Using r2SCAN in VASP, we searched for the biaxial strain in the (001) plane that brings the volume per atom of Ti3Ir2W3 (Pmm2) to 14.958 Å³, with a tolerance of 0.050 Å³. Only the settings -2.4, -1.2, 0, +1.2 and +2.4 % were available for runs, and no values between them have been computed.

We began at 0 % and obtained 15.473 Å³.

Since stretching a crystal usually gives it more volume, and the value found so far was too high, the search shifted to −2.4 %, where the result was 14.958 Å³. That is close enough to the target of 14.958 Å³, and no further runs were needed.